### Search among crystals of four elements for a given mean nearest-neighbour distance

Among 9 crystals of four elements, one is sought whose mean nearest-neighbour distance lies within 0.0200 Å of 2.0995 Å. The mean nearest-neighbour distance is obtained candidate by candidate from SevenNet-0 calculations in SevenNet. The candidates and their known mean atomic masses are listed here.

| candidate | structure | mean atomic mass (u) |
|---|---|---|
| LaLu2YO6 | P-3m1 | 67.4 |
| Al2Ga2Sb3As | Cm | 79.2 |
| Ba2CrHgS4 | P4/mmm | 81.9 |
| TiAlBi2O6 | Fm-3m | 58.9 |
| MnNi5CuPt | Pmmm | 75.9 |
| Rb2HfI2Cl4 | I4/mmm | 82.8 |
| ZnHg2Te2S | Imm2 | 125.6 |
| BaTi2SnO6 | Fm-3m | 44.8 |
| Ta3VCr2C6 | P3 | 64.2 |

Within crystals of four elements, earlier work shows that a larger mean nearest-neighbour distance is mostly found together with a higher mean atomic mass, and candidates are chosen accordingly.

ZnHg2Te2S is taken first. Its mean nearest-neighbour distance is 2.6590 Å. The value lies above the target, so Rb2HfI2Cl4, whose mean atomic mass of 82.8 u is lower, is calculated next, giving 2.8590 Å. With Rb2HfI2Cl4, the search moves away from the target despite the rule of thumb, indicating that more than the mean atomic mass matters. With the result above the target, TiAlBi2O6 follows, having a mean atomic mass of 58.9 u, which is lower. Its result is 2.0939 Å. This crystal meets the target within the tolerance and is the one sought, found after three runs.